This record follows a search for the biaxial strain in the (001) plane that brings the mean nearest-neighbour distance of BaSb2 (P2_1/m) to 3.1361 Å, within 0.0010 Å. All runs used PET-OMat-S in UPET 0.3.1. Calculations are available only at the following settings: -1.5, 0, +1.5 and +3 %.

A first calculation at 0 % yields 3.1525 Å. Given that the value is too high and that stretching a crystal usually moves its atoms apart, the appropriate next setting is −1.5 %. It yields 3.1364 Å. This meets the target within the tolerance. In total the search took two runs.